Which of the crystals of space group I4/mmm has the wanted electronic permittivity

This search goes through 12 crystals of space group I4/mmm to find an electronic permittivity of 1.9, within 0.1. We calculate the electronic permittivity with PBEsol in the unnamed code for one crystal at a time.

We know the band gap of each candidate from earlier calculations, and the table shows these values.

| candidate | band gap (eV) |
|---|---|
| K2Na3Br5 | 3.993 |
| Ba2PbO4 | 1.415 |
| BaO2 | 2.064 |
| Na4Li2CdBr8 | 3.318 |
| Ba2ZrO4 | 2.996 |
| K2MgH4 | 3.337 |
| PaNa3F8 | 4.452 |
| K2Na3F5 | 5.828 |
| K2Na2I2O | 1.431 |
| Al2TlAgF8 | 2.955 |
| Li5BrCl4 | 5.692 |
| Ba2SnO4 | 2.792 |

Earlier results for crystals of space group I4/mmm show that those with a larger band gap mostly have a lower electronic permittivity, and this guides the choice of the next candidate.

We begin with Ba2ZrO4 and obtain 4.6.

Too high, so we pick a crystal with a larger band gap, namely Li5BrCl4 at 5.692 eV. It yields 3.2.

Since the value is too high, we choose K2Na3F5, with a larger band gap of 5.828 eV. The calculation gives 2.0.

With this result, the search has found the crystal it needs.